I searched for the pressure at which the calculated density of SrZrAl2O6 (P4/mmm) equals 5.45 g/cm³ within 0.01 g/cm³. All runs used r2SCAN in VASP. Only a fixed set of settings could be run, namely 0, 2, 4 and 6 GPa.

My first calculation was made at 6 GPa and gave 5.60 g/cm³. It is known that pressure raises the density. Because the current value was too high, this pointed to 2 GPa as the next setting, and the run there gave 5.50 g/cm³. The last two runs, joined by a straight line, point to about 0.0 GPa. I therefore calculated at 0 GPa and obtained 5.45 g/cm³. With this value inside the tolerance, I ended the search, having made three runs.